This section determines, by SevenNet-0+D3(BJ) calculations in SevenNet, the biaxial strain in the (100) plane that brings the mean nearest-neighbour distance of ZrTiO4 (Cmmm) to 1.9920 Å with a tolerance of 0.0008 Å. Calculations can be run only at the following settings: -2.4, -1.6, -0.8 and 0 %.

The first run, at -1.6 %, gives 1.9887 Å.

The value so far is too low. Since stretching a crystal usually moves its atoms apart, the next setting lies on the side this indicates, and -0.8 % gives 1.9925 Å.

This falls within tolerance, so the search is complete after two runs.

By interpolation between the calculated points, the value would equal 1.9920 Å at roughly -0.905 %.